The following question is considered: which of 11 crystals of space group P-3m1 that contain iron has a shear modulus of 69 GPa, within 2 GPa? The shear modulus is obtained with PET-OMat-S in UPET, one candidate after another.

For each candidate, the volume per atom has already been calculated. The values are given below.

| candidate | volume per atom (Å³) |
|---|---|
| Ga3Fe3Co4Ni2 | 11.798 |
| Fe2Co3Ge | 11.669 |
| VFeAs2 | 14.933 |
| ZnFeTe2 | 20.200 |
| Mn2Fe | 11.144 |
| FeNi5 | 10.905 |
| AlFe2Co3 | 11.579 |
| Al2FeCo3 | 11.572 |
| InFe2Rh3 | 14.753 |
| Fe5NiTe6 | 18.266 |
| FeCoNi2 | 10.994 |

For crystals of space group P-3m1 that contain iron, a larger volume per atom has mostly been found to go with a lower shear modulus in earlier results, and the choice of the next candidate is guided accordingly.

1. The calculation is first performed for Fe5NiTe6, yielding a shear modulus of 36 GPa.
2. A crystal with a smaller volume per atom is needed because the last value is too low. The choice falls on InFe2Rh3 (volume per atom 14.753 Å³), which gives 62 GPa.
3. Since the value falls short of the target, a candidate with a smaller volume per atom is chosen, namely Ga3Fe3Co4Ni2 (11.798 Å³). The calculation yields 45 GPa.
4. The result obtained for Ga3Fe3Co4Ni2 does not follow the expected trend and moves away from the target. Hence the volume per atom is not all that counts, and additional candidates are calculated. Since the value falls short of the target, a candidate with a smaller volume per atom is chosen, namely FeNi5 (10.905 Å³). The calculation yields 89 GPa.
5. From a straight line through the two most recent results, a volume per atom of about 11.311 Å³ is expected to meet the target. The next candidate is Mn2Fe, whose volume per atom of 11.144 Å³ comes closest, and the result is 68 GPa.

With this, the crystal that was sought has been found.